This section looks for a crystal among 14 crystals that contain indium whose elastic constant C13 is 38 GPa, within 3 GPa. Candidates are calculated one after another with MACE-MPA-0+D3(BJ) in MACE 0.3.16. Each candidate's volume per atom comes from earlier calculations and is shown in the following table.

| candidate | structure | volume per atom (Å³) |
|---|---|---|
| GaIn3Sb2As2 | P-4m2 | 30.20 |
| ScGaIn2Sb4 | P3m1 | 33.19 |
| GaIn3Te2SeS | P3m1 | 30.39 |
| InSe | P-6m2 | 30.19 |
| ScGaIn2As4 | P3m1 | 27.26 |
| In4Se3S | R3m | 29.45 |
| In4TeSe2S | R3m | 30.38 |
| Sc2AlInO6 | R3 | 11.13 |
| In5Sb2AsP2 | R3m | 29.81 |
| Al2Ga2InSb5 | R3m | 29.89 |
| ScZn3InO6 | R3m | 12.73 |
| GaInSeS | P-6m2 | 25.98 |
| Ga2In2Te3S | R3m | 29.41 |
| Lu2GaInO6 | P-3m1 | 13.38 |

Within crystals that contain indium, earlier results point to a lower elastic constant C13 for those with a larger volume per atom, in most cases. This serves as a guide in the search.

1. The search begins with Al2Ga2InSb5, which gives 31 GPa.
2. With the result too low, ScGaIn2As4 follows, having a smaller volume per atom of 27.26 Å³. It gives 38 GPa.

This is the crystal that was looked for, so the search ends here.